For GaCuSe2 (I-42d), the pressure giving a lattice parameter c of 11.0175 Å within 0.0200 Å is searched for, using PBEsol as implemented in VASP. The settings considered here are restricted to 0, 2, 4 and 6 GPa.

At 0 GPa, a value of 11.0810 Å is obtained. It is known that pressure usually shortens the lattice parameters. With the current value too high, the calculation was therefore repeated at 2 GPa, which yielded 10.9818 Å. The search therefore ends without a suitable setting. Although 11.0175 Å is bracketed by the results for 0 GPa and 2 GPa, neither is close enough. 2 GPa comes nearest, giving 10.9818 Å. By linear interpolation, the target would be reached at about 1.3 GPa.